Finding a crystal with a chosen density among crystals that contain cobalt

Task: among 11 crystals that contain cobalt, find one with a density of 5.1 g/cm³, within 0.3 g/cm³. I compute one candidate at a time, using LDA in VASP 6.6.1.

Each candidate with its known mean atomic mass:

\begin{tabular}{lr}
\hline
candidate & mean atomic mass (u) \\
\hline
CoRhRu2 (P2/m) & 91.00 \\
CoNiSi4 (P4/mmm) & 38.33 \\
LaCo5 (Cccm) & 72.26 \\
Ta3Co3Si2Ge (P-6) & 94.27 \\
Co7Ru (Im-3m) & 64.20 \\
Al8CoNi3 (C2/m) & 37.57 \\
Mn2CoPd (Pmmm) & 68.81 \\
VCo2Si (Heusler) & 49.22 \\
LiCdCo4Au2 (Pmmm) & 93.63 \\
CoNiSi (half-Heusler) & 48.57 \\
Co3Pd3Sb2 (P4mm) & 92.45 \\
\hline
\end{tabular}

Earlier results for crystals that contain cobalt show that those with a higher mean atomic mass mostly have a higher density. I use this to choose candidates.

I begin with LiCdCo4Au2 and get a density of 11.8 g/cm³.

That is above the target. Next is CoNiSi4, with a lower mean atomic mass of 38.33 u. Result: 5.1 g/cm³.

That matches 5.1 g/cm³, so the search ends here.